The task is to pick out, from 12 crystals of space group Pm-3m, one with a density of 9.5 g/cm³ within 0.3 g/cm³. The candidates are calculated singly with PBE in the unnamed code. The mean atomic mass is already known for every candidate and is listed below.

\begin{tabular}{lr}
\hline
candidate & mean atomic mass (u) \\
\hline
Zr2Si3 & 53.34 \\
NaHf3NbBi3 & 159.79 \\
Sn4As & 109.95 \\
Au & 196.97 \\
Cd2Cl3 & 66.23 \\
Sr3Cl4 & 57.81 \\
KNa3Ge & 36.14 \\
Mg3Al3Pd2 & 45.84 \\
HfTi3N4 & 47.26 \\
NaH8 & 3.45 \\
TaMo4 & 112.95 \\
Yb & 173.05 \\
\hline
\end{tabular}

We lean on earlier results for crystals of space group Pm-3m, in which a higher mean atomic mass mostly goes together with a higher density. Our first calculation, for NaHf3NbBi3, gives 10.0 g/cm³. The value is too high, so we went for TaMo4, which has a lower mean atomic mass of 112.95 u. It gives 9.3 g/cm³. That matches the target of 9.5 g/cm³, so this crystal is our answer and the search is done.